Goal: among 14 crystals of two elements, find one with a density of 9.66 g/cm³ within 0.30 g/cm³. Each candidate is calculated in turn with BLYP+D3(BJ) using VASP.

The table below lists the mean atomic mass of each candidate, which is already known.

```
candidate	mean atomic mass (u)
ScF3 (ReO3 type)	25.49
PtSe2 (CdI2 type)	117.67
LaH3 (Fm-3m)	35.48
MgS (wurtzite)	28.18
VS2 (CdI2 type)	38.35
HgTe (I-4m2)	164.09
GaSb (I-4m2)	95.74
CuO (C2/c)	39.77
NdTe (zinc blende)	135.92
PbF2 (fluorite)	81.73
SrO (rock salt)	51.81
HfO2 (fluorite)	70.16
EuS (rock salt)	92.01
AlSn (WC type)	72.85
```

Among crystals of two elements, earlier results show that a higher mean atomic mass mostly goes with a higher density, and the choice follows this.

1. With EuS as the starting point, the result is 6.33 g/cm³.
2. With the value too low, NdTe is tried next for its higher mean atomic mass of 135.92 u. Result: 4.85 g/cm³.
3. The result for NdTe moved away from the target, against the rule of thumb, so mean atomic mass is not all that counts. The search goes on. Since the result falls short of the target, HgTe follows, with a higher mean atomic mass of 164.09 u, and yields 9.56 g/cm³.

The search ends here, after three runs: this crystal meets the target, 9.66 g/cm³.